Which strain along [010] under uniaxial stress gives Si2PbC3 (Imm2) a band gap of 1.290 eV, to within 0.010 eV? This is determined by calculations with mBJ in VASP. The structures used here come from an earlier relaxation with PBE. Only the settings 0, +0.8, +1.6 and +2.4 % are available for runs.

A first calculation at +1.6 % yields 1.112 eV. This is below the target. One run does not show which way to go, so a second run is made at +0.8 %. It gives 1.201 eV.

A straight line through the last two runs reaches the target at about 0.00 %. The nearest available setting is 0 %, which gives 1.288 eV. This is within the tolerance, and the search ends after three runs.